## Selecting a crystal from crystals of space group R3m by its longitudinal speed of sound

The target is a longitudinal speed of sound of 3.6 km/s, within 0.2 km/s, and the candidates are 11 crystals of space group R3m. Calculations with PET-OMAD-S in UPET 0.3.1 are run for one candidate after another.

Previous calculations have determined the volume per atom of each candidate. These values are collected in the table below.

| candidate | volume per atom (Å³) |
|---|---|
| Y2Sc2InN5 | 12.66 |
| NbSiC2 | 12.16 |
| CdSnBiP | 30.63 |
| Ga2In2Sb3P | 29.12 |
| In4AsP3 | 26.09 |
| Y2Sc2GaN5 | 12.02 |
| Y2Sc2AlN5 | 11.80 |
| Ga8SbP5N2 | 18.67 |
| NaScTeS | 23.50 |
| In4BSb4As | 29.81 |
| ZrVCN | 10.35 |

Earlier results for crystals of space group R3m show that those with a larger volume per atom mostly have a lower longitudinal speed of sound. The next candidate is chosen with this in mind.

The first candidate is ZrVCN, with a calculated longitudinal speed of sound of 8.3 km/s. The result is above the target. The search therefore moves to a crystal with a larger volume per atom, Ga2In2Sb3P (29.12 Å³), which gives 3.7 km/s. The search is complete after two runs, because this crystal matches the target within the tolerance.